Among 13 crystals that contain bismuth, a crystal with an elastic constant C44 of 48.16 GPa, within 2.00 GPa, was sought. Candidates were calculated one after another using r2SCAN in the unnamed plane-wave code. Values of formation energy for each candidate, taken from earlier calculations, were as follows.

```
candidate      structure  formation energy (eV/atom)
In2CuBiSe2         I-4m2                       -0.32
Al2InBiAs2          P3m1                       -0.28
Ca4BiSbO            I4mm                       -1.80
GaIn2BiO6             R3                       -1.67
MgBi2O6         P4_2/mnm                       -1.39
LiBiTe2             R-3m                       -0.60
YNiBi       half-Heusler                       -0.77
RbMgBi            P4/nmm                       -0.62
Al2BiAs             P3m1                       -0.23
Ca6SiBiN2          Fm-3m                       -0.98
Sr2SnBiP2           P4mm                       -0.82
Ca4BiAsO            I4mm                       -1.84
Li2NbBiO6            R-3                       -2.04
```

The choice was guided by earlier results for crystals that contain bismuth: in most of them, a higher formation energy came with a lower elastic constant C44.

For the first candidate, MgBi2O6, the calculated elastic constant C44 was 69.64 GPa. Being too high, the value called for a crystal with a higher formation energy. Sr2SnBiP2, at -0.82 eV/atom, was chosen and gave 16.03 GPa. The last two results, joined by a straight line, suggested a formation energy of about -1.16 eV/atom. The next run was therefore for Ca6SiBiN2, at -0.98 eV/atom, and gave 47.88 GPa. With a result within the tolerance around the target of 48.16 GPa, this crystal was taken as the match after three runs.